# Finding the number of layers that gives GeS2 (P4_2/nmc) the wanted electron affinity

The question for GeS2 (P4_2/nmc) is at which number of layers its electron affinity reaches 3.96 eV, within 0.02 eV. I am answering it with HSE06@PBE calculations in GPAW 26.7.0. Before these calculations, the structures had been relaxed with PBE+D3(BJ). My runs are restricted to 1, 2, 3 and 4 layers.

I started at 1 layer, which gives 3.74 eV. First run: extreme setting, value too low. Remaining settings lie on one side. Run at 2 layers gives 3.96 eV. Since this is within the tolerance, no further runs were needed.